## Selecting a crystal by transverse speed of sound among crystals of two elements

Here, 13 crystals of two elements are candidates, and the task is to find one whose transverse speed of sound is 2.7 km/s, within 0.1 km/s. Transverse speed of sound is calculated for each in turn with PET-OMat-S in UPET. Each candidate's mean nearest-neighbour distance, known from earlier calculations, is given in the following table.

```
candidate         mean nearest-neighbour distance (Å)
Rh7W (Fm-3m)                                   2.7198
Mg7Cd (P-6m2)                                  3.1466
HfSe2 (I-42d)                                  2.5282
NiPt (P4/mmm)                                  2.6377
RuSe2 (Pa-3)                                   2.4930
Si9Pb (I-4)                                    2.3956
MnCo6 (P-3m1)                                  2.4480
Co3Re (Imm2)                                   2.4953
Ta2Re3 (R-3m)                                  2.7418
NbN (rock salt)                                2.2275
InNi3 (Pmmm)                                   2.5101
Cr5Fe (Cmmm)                                   2.4496
AlAg (NiAs type)                               2.8162
```

Earlier results for crystals of two elements show that those with a larger mean nearest-neighbour distance mostly have a lower transverse speed of sound, and this guides the choice.

The search begins with Cr5Fe, which gives 3.7 km/s. Since the result is too high, Ta2Re3 is chosen for its larger mean nearest-neighbour distance (2.7418 Å). It gives 2.6 km/s. This matches the target of 2.7 km/s within the tolerance, and after two runs the crystal sought has been found.